# Picking one crystal from crystals that contain hafnium by its effective hole mass

This search goes through 8 crystals that contain hafnium, one at a time, until one shows an effective hole mass of 0.527 mₑ within 0.020 mₑ. Method: LDA in Quantum ESPRESSO. Relaxation was done separately, with PBE+D3(BJ), ahead of these calculations. Earlier calculations give the minimum direct gap of every candidate:

```
candidate          minimum direct gap (eV)
HfTiI8 (P2)                           1.03
HfPtS4 (P2/m)                         0.80
ZrHfS4 (P-3m1)                        1.34
HfBrN (R-3m)                          2.35
HfIN (R-3m)                           2.12
HfTi3N4Cl4 (Cmm2)                     0.74
HfNCl (R-3m)                          2.46
HfSnS4 (P-3m1)                        1.46
```

Guide for the choice: in earlier results for crystals that contain hafnium, minimum direct gap and effective hole mass mostly rise together, a larger minimum direct gap with a larger effective hole mass.

HfSnS4 is calculated first and gives 0.666 mₑ. Since the value is too high, HfTiI8 is tried next for its smaller minimum direct gap of 1.03 eV. It gives 0.538 mₑ. This is the crystal sought, and the search ends.